### Setting the in-plane stress of NiSb2 (Pnnm) by means of biaxial strain in the (010) plane

The task is to find the biaxial strain in the (010) plane at which the in-plane stress of NiSb2 (Pnnm) reaches -1.4 GPa, within 0.3 GPa. Calculations with r2SCAN in the unnamed code answer this. Calculations are available only at -1.6, -0.8, +0.8 and +1.6 %.

The starting point is +0.8 %. There the value is 1.6 GPa. A result that is too high calls for a change of setting. The change is chosen because more stretching needs more tensile stress. -1.6 % is taken next. It yields -3.4 GPa.

The straight line through the last two points gives -0.64 %. The nearest possible setting is -0.8 %. There the value is -1.6 GPa. The tolerance is met. The search took three runs in total.